Selecting from crystals with the zinc-blende structure a crystal of given minimum direct gap

The question here is which of 13 crystals with the zinc-blende structure has a minimum direct gap of 4.460 eV, within 0.200 eV. The minimum direct gap is calculated with PBEsol in Elk, for one candidate at a time. It should be said that the structures were not relaxed in these calculations but had been relaxed beforehand with r2SCAN.

The table below lists the mean atomic mass, already known, for each of the candidates.

```
candidate	mean atomic mass (u)
BP	21
GeC	42
BN	12
TiGe	60
GaN	42
AlP	29
SiC	20
SiGe	50
CdSe	96
GaP	50
ZnS	49
BeSe	44
AlAs	51
```

Earlier results for crystals with the zinc-blende structure show that those with a higher mean atomic mass mostly have a smaller minimum direct gap. This guides the choice among the candidates. The first candidate is BN, whose minimum direct gap comes out as 8.790 eV. Being too high, this points towards a higher mean atomic mass. The candidate AlAs, with a mean atomic mass of 51 u, gives 1.899 eV. Being too low, this points towards a lower mean atomic mass. The candidate AlP, with a mean atomic mass of 29 u, gives 3.137 eV. As the last result is too low, we move to SiC, whose mean atomic mass is lower at 20 u, and obtain 4.458 eV. With this value inside the tolerance, the crystal in question has been found.